# Worked example: choosing among crystals that contain magnesium by elastic constant C44

Consider 14 crystals that contain magnesium. Using SevenNet-0 in SevenNet, we calculate the elastic constant C44 candidate by candidate until one reaches 14.7 GPa within 2.0 GPa. We start from what earlier calculations have already established, namely the volume per atom of each candidate, given in the table that follows.

\begin{tabular}{lrr}
\hline
candidate & structure & volume per atom (Å³) \\
\hline
Mg2GaCuS4 & I-42m & 21.040 \\
Mg2Ti3GaO8 & R-3m & 11.117 \\
MgSe & rock salt & 20.942 \\
MgCuO2 & P3m1 & 11.908 \\
MgAg & P3m1 & 19.443 \\
MgZnO2 & P3m1 & 12.310 \\
Mg3TeS2 & P3m1 & 26.513 \\
MgHg5Se3S3 & P3m1 & 28.251 \\
MgZn2CuO4 & P-42m & 12.301 \\
MgPd2Pt5 & I4/mmm & 15.663 \\
MgZnCu2O4 & P3m1 & 11.965 \\
MgGa2Te4 & I-4 & 33.187 \\
Mg2Al3GaO8 & R-3m & 9.988 \\
MgCdPt4 & P-6 & 16.471 \\
\hline
\end{tabular}

For crystals that contain magnesium, earlier results indicate that volume per atom and elastic constant C44 mostly run against each other. A larger volume per atom tends to mean a smaller value of elastic constant C44, and we let this steer the search. Beginning with Mg2GaCuS4, we find 32.3 GPa. This is too high, so we turn to a crystal with a larger volume per atom: MgHg5Se3S3, whose volume per atom is 28.251 Å³. It gives 9.3 GPa. If the last two results are joined by a straight line, the target falls at a volume per atom of about 26.558 Å³. The remaining candidate closest to this is Mg3TeS2, with 26.513 Å³, and we find 14.4 GPa. This crystal is therefore the one we were looking for.